Among 11 crystals with the half-Heusler structure, we look for an effective hole mass of 1.26 mₑ, give or take 0.03 mₑ. The candidates are calculated one after another using PBE in the unnamed plane-wave code. The table below lists the minimum direct gap for every candidate, taken from earlier calculations.

```
candidate,minimum direct gap (eV)
TiNiSi,1.315
HfPtSi,2.138
CeSO,1.190
HfPtSn,1.853
TiNiGe,1.378
TaFeSb,1.478
VCoSi,1.058
CeSeO,1.004
CaMgGe,1.175
CeTeO,0.747
ZrPtSn,1.595
```

We let earlier results for crystals with the half-Heusler structure guide the choice. In those, the ones with a larger minimum direct gap mostly have a smaller effective hole mass.

First up is CeTeO. Its effective hole mass is 1.31 mₑ. With the result above the target, the next choice is CeSeO, which has a larger minimum direct gap of 1.004 eV. Its result is 1.28 mₑ. That meets the target of 1.26 mₑ, and this crystal is the one we were after.